We search 16 crystals of three elements for one with a maximum zone-centre phonon frequency without LO shift of 743.4 cm⁻¹, within 30.0 cm⁻¹, computing candidates one by one with BLYP in SIESTA. For each candidate, the volume per atom from earlier calculations is as follows.

```
candidate                  volume per atom (Å³)
PbTiO3 (cubic perovskite)                  12.9
CaZrP2 (R-3m)                              22.3
Ba3MgO (Pm-3m)                             36.6
Sc3PbB (Pm-3m)                             21.3
Mg2FeH6 (Fm-3m)                             7.5
VRuO4 (Cmmm)                               10.6
CaZrSb2 (R-3m)                             30.0
ZnNi3N (Pm-3m)                             11.1
ZrRuC (P-62m)                              13.4
Sc3SnB (Pm-3m)                             20.9
Sc2PI3 (P4/mmm)                            32.0
TiGeO4 (F-43m)                             23.8
LiMgP (P4/nmm)                             19.8
ScAl3C3 (P6_3/mmc)                         12.2
TiSiO4 (F-43m)                             21.5
GaAl3N4 (P-4m2)                            11.3
```

For crystals of three elements, earlier results mostly pair a larger volume per atom with a lower maximum zone-centre phonon frequency without LO shift. Candidates are picked with this in mind.

For Sc3SnB, the first candidate, the result is 442.1 cm⁻¹.

With the result too low, we turn to ZrRuC, which has a smaller volume per atom (13.4 Å³). Result: 366.3 cm⁻¹.

The rule of thumb fails for ZrRuC, whose result moved away from the target. Volume per atom is not everything, so we keep going. With the result too low, we turn to Mg2FeH6, which has a smaller volume per atom (7.5 Å³). Result: 1935.9 cm⁻¹.

A straight line through the last two results puts the target at a volume per atom of about 12.0 Å³. Of the candidates left, ScAl3C3 comes nearest with 12.2 Å³, and it gives 759.7 cm⁻¹.

That matches the target of 743.4 cm⁻¹, and the search among crystals stops here.